Which biaxial strain in the (0001) plane gives In4Te2SeS (P3m1) a volume per atom of 31.2 Å³, within 0.1 Å³? Runs with PBE+D3(BJ) in the unnamed code are used to find it. Runs are available only at -3, -2, -1 and 0 %.

The search starts at 0 %. The result is 31.6 Å³. So far the result is too high. Because stretching a crystal usually gives it more volume, the search moved to -2 %. That run gave 30.8 Å³. The last two runs, joined by a straight line, point to about -1.0 %. The next run is at -1 %, the nearest setting. It gives 31.2 Å³. The target of 31.2 Å³ is reached within the tolerance. The search ends here after three runs.